A search among crystals that contain antimony for a given minimum direct gap

The question here is which of 10 crystals that contain antimony has a minimum direct gap of 1.081 eV, within 0.030 eV. The minimum direct gap is calculated one candidate at a time with HSE06 in VASP. These calculations start from structures that had previously been relaxed with r2SCAN. The following table lists the candidates together with their known mean atomic mass.

```
candidate    structure  mean atomic mass (u)
Rb6SbPTe8         Amm2                 105.4
CdSb              Pbca                 117.1
Na3Sb         P6_3/mmc                  47.7
B4SbP3            Amm2                  32.2
Rb2NbSbO6        Fm-3m                  48.2
Sn2Sb2Te3S2         Cm                 103.1
PtSbAs           P2_13                 130.6
In6Sb5P           Pmm2                 110.7
Al2Ga3Sb4As       Imm2                  82.5
LiZnSb          P6_3mc                  64.7
```

For crystals that contain antimony, previous results indicate that the minimum direct gap is mostly smaller where the mean atomic mass is higher. This trend is used to choose candidates. A first calculation, for In6Sb5P, yields 0.156 eV. The result lies below the target. We therefore move to a lower mean atomic mass and calculate Al2Ga3Sb4As (82.5 u), which yields 1.069 eV. This crystal is the one sought, and the search ends with two runs in total.